To find the biaxial strain in the (001) plane giving SiGe2C (P-4m2) a strain normal to the plane of -2.194 % (tolerance 0.200 %), a series of PBEsol calculations was carried out in Quantum ESPRESSO 7.5. The settings open to calculation are limited to -3, -1.5, +1.5 and +3 %.

At -1.5 %, the first calculation gives 1.043 %. At this stage the result is too high. It is known that a crystal that is stretched in a plane usually gets thinner across it, so the search moved to +1.5 %, which gave -1.043 %. On a linear estimate from the two latest runs, the target lies near +3.2 %. The nearest setting is +3 %, giving -2.096 %. This meets the target within the tolerance, so the search is complete after three runs.